This search varies the pressure for VCuBr2F (P2/m). The target is a lattice parameter a of 3.823 Å, give or take 0.006 Å. The calculations use PBEsol in GPAW 26.7.0. Calculations can be done for 0, 2.5, 5 and 10 GPa and for no other setting.

A run at 5 GPa comes first. It gives 3.880 Å. The current value is too high. The next setting follows from physics, because pressure usually shortens the lattice parameters. We choose 10 GPa. It yields 3.824 Å. This is within the tolerance of the target, 3.823 Å. The search ends here, after two runs.